The task here is to find the pressure at which the lattice parameter c of MnNiPdPt (Pmmm) comes to 3.7909 Å, within 0.0050 Å. We answer it by calculation with PBE in VASP. For this question the available settings are 0, 4, 8 and 16 GPa, and the answer must be drawn from among them.

We begin at 0 GPa and obtain 3.8882 Å.

It helps here to recall that pressure usually shortens the lattice parameters. The value obtained so far is too high, so the next run uses 4 GPa, on the side this indicates, and yields 3.8605 Å.

A straight line through the last two runs reaches the target at about 14.1 GPa. The nearest setting available is 16 GPa, which gives 3.7903 Å.

This is close enough to the target, and no further run is needed.